At what share of Co replaced by Ni does the density of VCo2Sn (Heusler) come to 8.66 g/cm³, within 0.01 g/cm³? Calculations with PBE in Quantum ESPRESSO 7.5 answer this. The available settings are limited to 0, 62.5, 75 and 100 %.

The first run, at 62.5 %, gives 8.74 g/cm³. That is too high, and a single run doesn't tell us which way to go, so a second run is made at 100 %. It gives 8.62 g/cm³. The results at 62.5 % and 100 % enclose the target, so 75 % comes next. It yields 8.66 g/cm³. This lies within the tolerance around the target of 8.66 g/cm³, and the search stops after three runs.